## Screening films with (001) faces that contain silicon for a target work function

Among 13 films with (001) faces that contain silicon, the aim is a work function of 4.393 eV (tolerance 0.040 eV). Candidates are calculated one by one using PBEsol in VASP 6.6.1. For each candidate, the mean nearest-neighbour distance is known from earlier calculations and is listed below.

| candidate | crystal structure | film | mean nearest-neighbour distance (Å) |
|---|---|---|---|
| NiPdSi2(001) | P2_1/m | 17.5 Å | 2.3135 |
| NiSi(001) | – | 8 Å, Ni at the surface | 2.2514 |
| NbPdSi(001) | Pnma | 3.7 Å | 2.4520 |
| Ta2NbSi6(001) | C222 | 6.6 Å | 2.5931 |
| CoNi2Si6(001) | Immm | 5.7 Å | 2.2980 |
| CoNiSi(001) | Pnma | 10.5 Å | 2.2695 |
| OsSi(001) | P2_13 | 7.1 Å | 2.3880 |
| TiVSi(001) | – | 7 Å, V at the surface | 2.5090 |
| CoRuSi2(001) | P2_1 | 9.1 Å | 2.3254 |
| HfTiSi4(001) | – | 8 Å, Hf at the surface | 2.5648 |
| CoReSi2(001) | P2_1 | 4.7 Å | 2.3544 |
| Co3Ni2Si10(001) | C2/m | 8.0 Å | 2.2885 |
| TiSiGe(001) | C2/c | 6.5 Å | 2.5689 |

Prior data on films with (001) faces that contain silicon link a larger mean nearest-neighbour distance with a smaller work function in most cases. This relation directs the search. We start with HfTiSi4(001), which gives 3.654 eV. The result falls short of the target. We turn to CoReSi2(001), whose mean nearest-neighbour distance is smaller at 2.3544 Å, and obtain 4.564 eV. The last two results, joined by a straight line, point to a mean nearest-neighbour distance of roughly 2.3939 Å. OsSi(001), with 2.3880 Å, is nearest among those left and returns 4.931 eV. The result for OsSi(001) moved away from the target, against the rule of thumb, so mean nearest-neighbour distance does not account for everything. Since the value lies above the target, we choose TiVSi(001), a crystal with a larger mean nearest-neighbour distance (2.5090 Å). It returns 4.416 eV. This crystal meets the target of 4.393 eV within the tolerance, so the search stops here.